## Finding the biaxial strain in its plane at which WMoTe2S2 (single layer) has the desired mean nearest-neighbour distance

This search concerns WMoTe2S2 (single layer): which biaxial strain in its plane brings its mean nearest-neighbour distance to 2.539 Å, within 0.001 Å? Each run is a calculation with PBE in GPAW. The available settings are limited to 0, +1, +2 and +4 %, and no runs can be made at other values.

Starting at 0 %, the result is 2.534 Å.
It is known that stretching a crystal usually moves its atoms apart. With the current value too low, this points to +2 % as the next setting, which gives 2.543 Å.
By a linear estimate from the last two runs, the target lies near +1.1 %. The closest available setting, +1 %, gives 2.539 Å.
This agrees with the target of 2.539 Å within the tolerance. The search stops.